## Which of the crystals that contain oxygen has the wanted cohesive energy?

Among 13 crystals that contain oxygen, one with a cohesive energy of 4.153 eV/atom, within 0.100 eV/atom, is wanted. The calculations are done with Hartree-Fock in VASP 6.6.1, candidate by candidate. The structures used here come from an earlier relaxation with r2SCAN, not with the method of the present calculations. For every candidate, the mean atomic mass is already known. It is given in the following table.

```
candidate  structure  mean atomic mass (u)
SeO3            R-3c                  31.7
GaAgO2          P3m1                  52.4
Be4S3O         P-43m                  18.5
SrO        rock salt                  51.8
AlBiO3           R3c                  56.8
SrO2          I4/mmm                  39.9
LiAlO2      P4_12_12                  16.5
SiO2          rutile                  20.0
BeO         wurtzite                  12.5
MgAs2O6         C2/m                  30.0
MgZnO2         P-4m2                  30.4
BaBiAsO6        P312                  57.5
ZnCdO2         P-4m2                  52.4
```

We can narrow the search with a trend seen in earlier results for crystals that contain oxygen: those with a higher mean atomic mass mostly have a lower cohesive energy.

The first candidate is SeO3, with a cohesive energy of 0.129 eV/atom.

The value lies below the target. We therefore choose a crystal with a lower mean atomic mass, namely LiAlO2 (16.5 u), which gives 4.086 eV/atom.

With a result this close to 4.153 eV/atom, this crystal is the answer, found after two runs.